Search for the biaxial strain in the (0001) plane that sets the density of Cu2AgSn (P-6m2)

Using r2SCAN in VASP, runs at several settings of the biaxial strain in the (0001) plane are made until the density of Cu2AgSn (P-6m2) lies within 0.01 g/cm³ of 8.42 g/cm³. The available settings are limited to -1.6, -0.8, 0, +0.8 and +1.6 %.

The first run, at −0.8 %, gives 8.34 g/cm³. Given that stretching a crystal usually lowers its density and that the present value is too low, the next run uses −1.6 %. Its result is 8.41 g/cm³. This meets the target of 8.42 g/cm³ within the tolerance, and no further runs are needed.